# Control of band gap in BaTiO3 (R3m) by strain along [0001] under uniaxial stress

Problem: determine the strain along [0001] under uniaxial stress that gives BaTiO3 (R3m) a band gap of 2.289 eV ± 0.010 eV. Method: PBEsol, as run in GPAW. Calculations are available only at the following settings: -1.6, -0.8, 0, +0.8 and +1.6 %.

At 0 %, the starting point, the result is 2.228 eV.

With the value below the target and no trend yet known, the next run is at +1.6 %. It yields 2.349 eV.

The last two results, joined by a straight line, meet the target at about +0.81 %. At +0.8 %, the available setting closest to this, the result is 2.287 eV.

This meets the target of 2.289 eV within the tolerance. The search is complete.